Goal: a surface energy of 0.39 J/m², within 0.03 J/m², among 9 films that contain indium. Candidates are run singly with SevenNet-l3i5 in SevenNet.

Earlier calculations provide the following mean nearest-neighbour distances for the candidates.

```
candidate          crystal structure    film  mean nearest-neighbour distance (Å)
MgAlInO4(11-20)                  R3m   6.6 Å                                1.921
LiInSi2O6(001)                  C2/c  10.1 Å                                1.699
GaIn2As3(100)                   Imm2   4.2 Å                                2.519
InSb(11-20)                 wurtzite   4.7 Å                                2.845
Ga2In3AsP4(11-20)                R3m   6.2 Å                                2.453
Ga2In3As5(100)                  Imm2   6.3 Å                                2.549
YGaIn2N4(010)                     Cm   5.4 Å                                2.033
GaIn4As5(11-20)                  R3m   4.2 Å                                2.591
Sc3In2N5(100)                   C2/m  13.8 Å                                2.196
```

Among films that contain indium, a larger mean nearest-neighbour distance has mostly gone with a lower surface energy in earlier results. The search uses this to choose candidates.

1. Candidate one, Ga2In3AsP4(11-20), yields 0.59 J/m².
2. The result is above target. Next is GaIn4As5(11-20), with a larger mean nearest-neighbour distance of 2.591 Å, giving 0.37 J/m².

The target is met within the tolerance, and this crystal ends the search.